Search among films that contain zinc for a target ionisation energy

The ionisation energy is calculated with r2SCAN in VASP for one candidate at a time, until one of 8 films that contain zinc gives 5.831 eV within 0.080 eV.

The table below lists the band gap of every candidate, as obtained in earlier calculations.

```
candidate          crystal structure    film  band gap (eV)
SrCaZn4P4(010)                  C2/m   8.0 Å            1.6
SrZn2N2(11-20)                 P-3m1   7.1 Å            0.6
ZnCd2Te2Se(010)                 Imm2   4.4 Å            1.9
MgZnTe2(11-20)                  P3m1   6.6 Å            2.7
Zn3Hg2SeS4(11-20)                R3m   4.0 Å            2.3
SrZn2P2(11-20)                 P-3m1   8.1 Å            1.6
Zn2CdSeS2(100)                 I-4m2   7.9 Å            2.3
Mg3ZnCd2Te6(010)                  Cm  20.4 Å            2.1
```

In choosing among the candidates, use is made of the observation that, for films that contain zinc, a larger band gap mostly goes with a higher ionisation energy.

First, SrZn2P2(11-20) is calculated. Its ionisation energy is 4.001 eV. Too low. A larger band gap is chosen next, that of MgZnTe2(11-20) (2.7 eV), which yields 5.842 eV. This matches 5.831 eV within the tolerance, so the search is concluded with this crystal.